Here we search for the biaxial strain in the (001) plane that gives Cd3Te2Se (Imm2) a density of 5.83 g/cm³, with a tolerance of 0.01 g/cm³, by running bond-order calculations in LAMMPS. Runs are available at 0, +0.75, +1.5 and +2.25 % and at no other settings.

We start at 0 % and get 5.86 g/cm³.

The value so far is too high. We know that stretching a crystal usually lowers its density, so the next setting to try is +1.5 %. It gives 5.78 g/cm³.

A straight line through the last two runs reaches the target at about +0.56 %. The nearest available setting is +0.75 %, which gives 5.82 g/cm³.

That is within the tolerance, and no further runs are needed.

Below is the full list of runs from the steps above, kept in the order in which they were made.

| strain (%) | density (g/cm³) |
|---|---|
| 0 | 5.86 |
| 1.5 | 5.78 |
| 0.75 | 5.82 |